The question is which of 13 crystals with the rock-salt structure has a Young's modulus of 822 GPa. A tolerance of 10 GPa is allowed. Each candidate is calculated one at a time with PET-OMAD-S in UPET 0.3.1. Earlier calculations give the volume per atom of each candidate. The table lists these values.

| candidate | volume per atom (Å³) |
|---|---|
| PbTe | 33.39 |
| CuSe | 16.03 |
| VN | 8.43 |
| BN | 5.28 |
| KI | 42.99 |
| HgTe | 26.99 |
| ZnO | 9.71 |
| NaCl | 22.08 |
| ZrS | 17.22 |
| NaH | 13.79 |
| NaF | 12.55 |
| NiS | 12.55 |
| YSb | 28.58 |

We limit the rule to crystals with the rock-salt structure. For these, earlier results show that a larger volume per atom mostly means a lower Young's modulus. The next candidate is chosen accordingly.

1. The first candidate is KI. Its Young's modulus comes out as 14 GPa.
2. This is too low. So a crystal with a smaller volume per atom comes next. That is VN, with a volume per atom of 8.43 Å³. It gives 397 GPa.
3. Too low. The next candidate needs a smaller volume per atom. We take BN, at 5.28 Å³. The result is 822 GPa.

This crystal is the one we were looking for. The search ends.